Here is our question. Which of 8 films that contain thorium has a density of states near the Fermi level of 0.75 states/eV per atom, within 0.02 states/eV per atom? We calculate the density of states near the Fermi level for one candidate at a time, using r2SCAN in VASP 6.6.1. Earlier calculations give the mean nearest-neighbour distance of each candidate. The table below lists these values.

```
candidate     crystal structure    film  mean nearest-neighbour distance (Å)
ThB12(001)                Fm-3m   7.6 Å                                 1.76
ThSb(001)             rock salt  18.9 Å                                 3.14
ThSb2(100)               P4/nmm   6.5 Å                                 3.13
ThTl3(111)           Cu3Au type   5.5 Å                                 3.12
ThAl2(11-20)             P6/mmm   8.8 Å                                 2.80
ThN(001)              rock salt   7.7 Å                                 2.52
ThS(110)              rock salt  10.0 Å                                 2.83
Th3Y(111)            Cu3Au type   8.6 Å                                 3.49
```

For films that contain thorium, a larger mean nearest-neighbour distance mostly goes with a higher density of states near the Fermi level. Earlier results show this. It helps us pick the next candidate.

We start with ThS(110). The calculation gives 0.88 states/eV per atom. The value lies above the target. The next candidate should have a smaller mean nearest-neighbour distance. ThN(001) has 2.52 Å, and it gives 0.35 states/eV per atom. A linear estimate from the last two results places the target near a mean nearest-neighbour distance of 2.75 Å. The closest remaining candidate is ThAl2(11-20), at 2.80 Å, giving 0.75 states/eV per atom. This crystal is the one we wanted. The search ends after three runs.